Calculations with SevenNet-l3i5 in SevenNet 0.13.0 are made for one candidate at a time to find which of 13 crystals that contain lead has a mean nearest-neighbour distance of 2.083 Å to within 0.030 Å. For guidance, the mean atomic mass of each candidate is known and tabulated here.

\begin{tabular}{lrr}
\hline
candidate & structure & mean atomic mass (u) \\
\hline
Fe2RuPb & Heusler & 105 \\
Si5Pb3 & C222 & 95 \\
Al3GaPb2O8 & P1 & 50 \\
ZrSnPb2O6 & P4/mmm & 72 \\
Si5Ge6Pb & C2 & 65 \\
Cd2NiAuPb2 & F222 & 149 \\
ZnGa2PbO6 & P-6m2 & 51 \\
Pd5SiPb & R3m & 110 \\
PtSiPb & half-Heusler & 143 \\
TiSnPb2O6 & Pmm2 & 68 \\
Ge3PbO8 & Immm & 46 \\
Zr3SnPb2O9 & P4/mmm & 63 \\
SrSn2PbO6 & P4/mmm & 63 \\
\hline
\end{tabular}

Guiding rule, from earlier results for crystals that contain lead: the mean atomic mass and the mean nearest-neighbour distance mostly rise together, so a higher mean atomic mass points to a larger mean nearest-neighbour distance. The search begins with Zr3SnPb2O9, for which the result is 2.274 Å. The result is too high. Ge3PbO8, with a lower mean atomic mass (46 u), follows and gives 1.933 Å. Linear estimate from the last two points: mean atomic mass about 53 u. The closest remaining candidate is ZnGa2PbO6, at 51 u, which yields 2.059 Å. The search ends here with this crystal. Total: three runs.